# Finding the biaxial strain in the (0001) plane at which WSeS (P-6m2) reaches a given band gap

At which biaxial strain in the (0001) plane does the band gap of WSeS (P-6m2) come to 0.609 eV, to within 0.020 eV? We answer this question with r2SCAN+D3(BJ) calculations in GPAW 26.7.0. The admissible settings for a run are -1, -0.5, 0, +0.5 and +1 %. No other values can be treated.

The calculation at 0 %, our starting point, gives 0.808 eV. This is too high. With a single run the direction is not yet known, so a second run is made at -0.5 %. It gives 0.941 eV. Since the last step went the wrong way, we reverse direction and try +1 %. This gives 0.611 eV. This lies within the tolerance of the target, and the search ends here after three runs.